For LuYTa2O8 (P2), the pressure required to bring the lattice parameter b to 5.44 Å, within 0.01 Å, was established by a series of MACE-MPA-0+D3(BJ) calculations with MACE 0.3.16. No runs are possible at settings other than 0, 1.5, 3 and 4.5 GPa.

The search was started at 1.5 GPa, where 5.40 Å was found.
The value obtained so far was too low. Since pressure usually shortens the lattice parameters, the search moved to 0 GPa, which gave 5.44 Å.
The target of 5.44 Å is thus met within the tolerance, and the search was concluded after two runs.